# Matching a target maximum zone-centre phonon frequency without LO shift in ScAuCl4 (C2/m) by varying the pressure

The maximum zone-centre phonon frequency without LO shift of ScAuCl4 (C2/m) is to be brought to 321.86 cm⁻¹, within 1.00 cm⁻¹. The required pressure is found by runs with PET-MAD-S 1.6+D3(BJ), done in UPET 0.3.1. Calculations can be carried out at 0, 1.5, 3 and 6 GPa, and at no other settings.

At 6 GPa, a first value of 350.72 cm⁻¹ is obtained.

Too high a value was returned by the first run. That run had been made at an extreme setting. For this reason the remaining candidates all lie on one side, and 1.5 GPa is taken next. The result is 328.95 cm⁻¹.

A straight line through the last two runs reaches the target at about 0.0 GPa. The nearest available setting is 0 GPa. It gives 321.50 cm⁻¹.

The tolerance is met, so no further runs are needed.